Which pressure gives LiBr (rock salt) the right mean nearest-neighbour distance

So, for LiBr (rock salt): which pressure brings its mean nearest-neighbour distance to 2.7303 Å, to within 0.0020 Å? We'll work it out with PBE, using CP2K 2026.2. We can only run it at 0, 0.5, 1 and 1.5 GPa, so those are the settings to pick from.

Our first run is at 0 GPa, and it comes out at 2.7628 Å. So far the result is too high. The physics helps here: pressure usually brings the atoms closer together. Following that, we pick 1 GPa, which comes out at 2.7296 Å. That lands inside the tolerance around the target of 2.7303 Å, so we stop. For the record, interpolation between the runs puts exactly 2.7303 Å at about 0.979 GPa.